**A search among crystals that contain barium for a given bulk modulus**

Which of 10 crystals that contain barium reaches a bulk modulus of 159 GPa, within 5 GPa? Each candidate is calculated in turn with MACE-MPA-0 in MACE. The formation energy of each candidate, known from earlier calculations, is listed below.

| candidate | structure | formation energy (eV/atom) |
|---|---|---|
| BaSrCd4As4 | P-3m1 | −0.639 |
| BaZr2PbO6 | Pmm2 | −2.983 |
| BaZrAl4SiGe3 | Pm | −0.229 |
| Ba2Si3 | Imm2 | −0.304 |
| BaNb2PbO6 | Fm-3m | −2.484 |
| BaCuRuAs2 | I-4m2 | −0.497 |
| BaSc2Si2O8 | P-3c1 | −3.294 |
| K2BaS2 | P-3m1 | −1.426 |
| BaCaZr2O6 | Fm-3m | −3.298 |
| Ba2Sr7 | P-3m1 | 0.008 |

Since earlier results for crystals that contain barium mostly pair a higher formation energy with a lower bulk modulus, the search is steered accordingly.

The first candidate is BaCuRuAs2, with a bulk modulus of 60 GPa. The result is too low, which points to a lower formation energy. The next candidate is therefore BaZr2PbO6, with a formation energy of −2.983 eV/atom, and it gives 137 GPa. This result is too low, so a crystal with a lower formation energy is taken next: BaCaZr2O6, with a formation energy of −3.298 eV/atom. It gives 156 GPa. With this value inside the tolerance, the search is complete after three runs.